Using the unnamed code with PBEsol, we calculate the longitudinal speed of sound of 9 crystals of three elements, one at a time, looking for a value of 7.7 km/s within 0.1 km/s.

The following table gives the mean nearest-neighbour distance for each candidate, as found in earlier calculations.

| candidate | mean nearest-neighbour distance (Å) |
|---|---|
| VSnO4 (P-42_1m) | 1.938 |
| AlGaCo2 (Heusler) | 2.451 |
| Pb3Se2S (Immm) | 2.991 |
| TiTaAl2 (P4/mmm) | 2.807 |
| Al4RuOs (P2_1/c) | 2.565 |
| Ga2In3As5 (Imm2) | 2.510 |
| InCuSe2 (C2/m) | 2.543 |
| MgHg3S4 (P3m1) | 2.509 |
| ZnSiP2 (P-4m2) | 2.289 |

Earlier results for crystals of three elements show that those with a larger mean nearest-neighbour distance mostly have a lower longitudinal speed of sound, and we use this to guide the choice.

The first candidate is ZnSiP2, whose longitudinal speed of sound comes out at 6.9 km/s. To bring the value up, we pick a crystal with a smaller mean nearest-neighbour distance: VSnO4, at 1.938 Å. This gives 7.7 km/s. As this falls within the tolerance, the search ends with this crystal, after two runs in total.